## Finding the strain along [100] under uniaxial stress that gives GaSbTeSe2 (Pm) the wanted density

At what strain along [100] under uniaxial stress does the density of GaSbTeSe2 (Pm) come to 6.25 g/cm³, to within 0.01 g/cm³? I looked for it with PBE+D3(BJ), run in VASP. At the moment the only settings I can compute are 0, +1.5, +3 and +4.5 %.

At +3 %, the first result is 6.16 g/cm³.

Right now the value is too low. Since stretching a crystal usually lowers its density, I moved to 0 %. The value there is 6.25 g/cm³. That result meets the target within the tolerance. No further runs are needed.